We want the biaxial strain in the (001) plane that brings the minimum direct gap of BaTiO3 (P4mm) to 2.658 eV, allowing 0.010 eV either way. Calculations with r2SCAN in Quantum ESPRESSO settle this. We took structures that had already been relaxed with PBEsol. The workflow supports runs at -1, -0.5, 0, +0.5 and +1 % and at no other settings.

We start at 0 %, which gives 2.765 eV. The value is too high. With a single run we cannot yet tell the direction, so the next run is at +0.5 %, which gives 2.707 eV.

Following a straight line through the last two runs, the target falls at about +0.92 %. So the next run is at +1 %, the nearest available setting, giving 2.653 eV. This is close enough to the target of 2.658 eV, and the search ends after three runs.